12 crystals of three elements are candidates. Goal: formation energy -3.18 eV/atom within 0.10 eV/atom. The formation energy of each is computed in turn with AM05 in Quantum ESPRESSO 7.5. Known mean atomic mass for all candidates:

```
candidate                 mean atomic mass (u)
KMgF3 (cubic perovskite)                  24.1
CaAs2C (R-3m)                             50.5
ScInO3 (R-3)                              41.6
ZrCoSb (half-Heusler)                     90.6
Cd3Hg2Te5 (R3m)                          137.6
ScAlO3 (R3c)                              24.0
KPdF3 (cubic perovskite)                  40.5
LaScO3 (P3m1)                             46.4
In3AsP2 (I-4m2)                           80.2
CsNbO3 (P4mm)                             54.8
Al2CuAu (P-3m1)                           78.6
YAlN2 (P4/mmm)                            36.0
```

For crystals of three elements, earlier results indicate that mean atomic masses and formation energies mostly rise together. Candidates are chosen accordingly.

Cd3Hg2Te5 is calculated first: -0.30 eV/atom.

A candidate with a lower mean atomic mass should bring the value down. The next one is CsNbO3, whose mean atomic mass is 54.8 u, and it gives -2.42 eV/atom.

The last two results, joined by a straight line, place the target near a mean atomic mass of 25.1 u. KMgF3, with 24.1 u, is closest of those left. Result: -3.19 eV/atom.

With a target of -3.18 eV/atom, this crystal meets the criterion, and no further crystals are needed.